Which pressure yields a lattice parameter a of 4.07 Å (within 0.01 Å) for ZnHgSe2 (P3m1)? We answer with PBEsol calculations in VASP. The set of possible settings consists of 0, 1.5, 3 and 4.5 GPa and nothing in between.

At 0 GPa, the first calculation yields 4.15 Å. The current result is too high. We use the fact that pressure usually shortens the lattice parameters and choose 3 GPa as the next setting. This run gives 4.07 Å. This matches the target 4.07 Å within the tolerance, so no further run is needed. The search uses two runs.